# Searching crystals that contain yttrium for a target effective electron mass

The aim is to identify one of 13 crystals that contain yttrium with an effective electron mass of 0.58 mₑ, accurate to 0.03 mₑ, and LDA calculations in GPAW are carried out candidate by candidate.

The minimum direct gap of each candidate is known from earlier calculations and is listed in the following table.

```
candidate  structure  minimum direct gap (eV)
YGaN2          P-4m2                     1.88
NaYF4           R-3m                     6.81
Y2Ni2SiTe        R3m                     0.73
YTaGe2O6       Fm-3m                     1.38
YTaSi2O8       I-4m2                     3.74
Y2Se3          P-3m1                     1.41
LuY2ScO6       P-6m2                     3.20
YSc3InN5          Cm                     1.24
YInAg2S4         I-4                     1.34
YGaN2          I-42d                     2.64
YScAl2O6       I-42m                     2.98
YGaP2           P3m1                     1.15
CsYS2           R-3m                     2.37
```

Among crystals that contain yttrium, earlier results indicate that a larger minimum direct gap mostly goes together with a larger effective electron mass, which served as a guide in selecting the next candidate.

Calculated first, YGaP2 has an effective electron mass of 0.11 mₑ.

As the result falls short of the target, the search turns to a crystal with a larger minimum direct gap, namely YScAl2O6 (2.98 eV), and obtains 1.03 mₑ.

Drawing a straight line through the two most recent results places the target at a minimum direct gap of roughly 2.08 eV, which leads to YGaN2 (P-4m2) (1.88 eV) and a result of 0.23 mₑ.

Joining the last two results by a straight line suggests a minimum direct gap near 2.36 eV. The nearest remaining candidate is CsYS2, with 2.37 eV, for which the result is 0.44 mₑ.

A straight line through the last two points indicates a minimum direct gap of about 2.70 eV, and YGaN2 (I-42d), whose minimum direct gap of 2.64 eV is the nearest among the rest, returns 0.55 mₑ.

The crystal thus satisfies the requirement, and the search concluded after five runs.